# Choosing the biaxial strain in the (001) plane at which Co3Ni2Rh (Amm2) attains a required strain normal to the plane

For Co3Ni2Rh (Amm2), which biaxial strain in the (001) plane gives a strain normal to the plane of 2.307 %, within 0.200 %? We answer this with calculations in VASP 6.6.1, using PBEsol. Runs are possible at -2.4, -1.2, +1.2 and +2.4 % and at no other settings.

The first run, at -1.2 %, gives 1.046 %.

The value so far is too low. Since a crystal that is stretched in a plane usually gets thinner across it, the next setting to try is -2.4 %, which gives 2.176 %. The value lies inside the tolerance, so the search finishes with two runs.